The aim was to find the pressure at which the density of states near the Fermi level of ZrTi (CsCl type) reached 1.842 states/eV per atom, within 0.030 states/eV per atom. Calculations with rSCAN in VASP 6.6.1 were used to answer this. Calculations could be carried out only at 0, 5, 10 and 15 GPa.

The first run, at 0 GPa, gave 2.113 states/eV per atom. A value that was too high came from the first run, which had used the setting at the end of the range. The search therefore continued with 10 GPa on the only side left, and this run gave 1.758 states/eV per atom. Because the target lay between the results for 0 GPa and 10 GPa, the search continued at 5 GPa. This gave 1.909 states/eV per atom. No setting satisfied the tolerance. The results for the neighbouring settings 5 GPa and 10 GPa enclosed the target of 1.842 states/eV per atom, and the closer one was for 5 GPa, at 1.909 states/eV per atom. A straight line through both results crossed the target at about 7.2 GPa.